The question is at which thickness of a film with (010) faces the mean nearest-neighbour distance of NiSi (Pmmn) reaches 2.3132 Å, within 0.0009 Å. Calculations with PBEsol in Quantum ESPRESSO answer it. The permitted settings are 4.9, 8.1, 11.4 and 14.6 Å. Runs at other settings are not possible.

The first run, at 8.1 Å, gives 2.2983 Å. The result is too low. A second point is needed to find the direction. At 14.6 Å the value is 2.3131 Å. The result matches the target of 2.3132 Å within the tolerance. The search stops after two runs.